### Adjusting the pressure to reach a set density in TiAu (CsCl type)

The aim was to find the pressure for which TiAu (CsCl type) has a density of 12.45 g/cm³, to a tolerance of 0.03 g/cm³. Calculations were carried out with MS0 in VASP. Runs are available at 0, 2.5, 5 and 7.5 GPa and at no other settings.

The first calculation, at 0 GPa, gave 11.93 g/cm³.
It is known that pressure raises the density. With the current value too low, the search moved to 5 GPa, where the result was 12.30 g/cm³.
A linear estimate based on the last two runs places the target near 7.0 GPa. We therefore calculated at 7.5 GPa, the closest available setting, and obtained 12.47 g/cm³.
With this value inside the tolerance, the search was concluded.

The table below lists all runs described above in the order in which they were carried out.

```
pressure (GPa),density (g/cm³)
0,11.93
5,12.30
7.5,12.47
```